Calculations with PBEsol in the unnamed plane-wave code are used to find out at which share of Ge replaced by Sn the lattice parameter a of Si3Ge (R3m) equals 6.8545 Å, to within 0.0200 Å. Runs are available only at the following settings: 0, 33.3, 66.7 and 100 %.

At 66.7 %, the first calculation gives 6.8967 Å.

The result lies above the target. With only one run, the direction is not yet known, so the next run is placed at 33.3 %. It gives 6.8070 Å. No available setting meets the tolerance. The neighbouring settings 33.3 % and 66.7 % give results on either side of 6.8545 Å, and of the two, 66.7 % comes closest with 6.8967 Å. Interpolating linearly between them places the target near 51 %.